### Reaching a target in-plane stress in HfTi3O8 (Cm) by varying the biaxial strain in the (001) plane

We want the biaxial strain in the (001) plane at which HfTi3O8 (Cm) has an in-plane stress of 5.86 GPa. A deviation of up to 0.60 GPa is acceptable. The calculations use r2SCAN in VASP. Only the settings -2, -1, +1 and +2 % are open to us.

First run: at −2 %, the result is −5.75 GPa. So far the value is too low. We know that more stretching needs more tensile stress. The search therefore moves to −1 %. The result is −2.88 GPa.

Draw a straight line through the last two results. It meets the target near +2.0 %. We run the nearest setting, +2 %, and get 5.50 GPa. This falls within the tolerance. No further runs are needed.